**Finding the strain along [100] under uniaxial stress at which BaSrTi2O6 (P4mm) reaches a given mean nearest-neighbour distance**

At what strain along [100] under uniaxial stress does the mean nearest-neighbour distance of BaSrTi2O6 (P4mm) reach 2.0701 Å, to within 0.0020 Å? We answer this with calculations using PET-OMAD-S in UPET. Only the settings -1.2, 0, +1.2 and +2.4 % are open to calculation, so the search proceeds over this list alone.

The first run, at 0 %, gives 2.0747 Å. So far the value is too high. Since stretching a crystal usually moves its atoms apart, the next setting should lie on the side that corrects this, and we therefore try -1.2 %, which gives 2.0664 Å. No available setting meets the tolerance. The target of 2.0701 Å lies between the results for the neighbouring settings -1.2 % and 0 %, but both miss it by too much. Of the two, -1.2 % comes closest, giving 2.0664 Å, and a straight-line interpolation between them places the target at about -0.7 %.